From 11 crystals that contain titanium, a crystal with a maximum zone-centre phonon frequency without LO shift of 553.0 cm⁻¹, within 20.0 cm⁻¹, is to be found. Candidates are calculated singly with MACE-MPA-0 in MACE 0.3.16.

The candidates are listed with their known mean atomic mass.

| candidate | mean atomic mass (u) |
|---|---|
| Ba2TiRuO6 (Amm2) | 52 |
| Ti3CrW2N6 (P-6) | 54 |
| TiVC (P3m1) | 37 |
| SrHfTi2O6 (R32) | 46 |
| TiAg (P4/nmm) | 78 |
| TiNi4PbO8 (F-43m) | 44 |
| Ti5NbC3N3 (P3m1) | 34 |
| HfTi2NbO8 (Pm) | 41 |
| TiW (Cmmm) | 116 |
| Ti2Mo5 (C2/m) | 82 |
| BaSrHfTiO6 (F-43m) | 55 |

Earlier results for crystals that contain titanium show that those with a higher mean atomic mass mostly have a lower maximum zone-centre phonon frequency without LO shift. This is used to guide the choice of candidates.

First, TiAg is calculated. Its maximum zone-centre phonon frequency without LO shift is 281.1 cm⁻¹.

Since the value is too low, TiNi4PbO8 is calculated next for its lower mean atomic mass of 44 u. The result is 671.4 cm⁻¹.

A straight line through the last two results puts the target at a mean atomic mass of about 54 u. Ti3CrW2N6 comes nearest among those left (54 u) and gives 541.1 cm⁻¹.

The search among the crystals ends here, since this one fulfils the condition.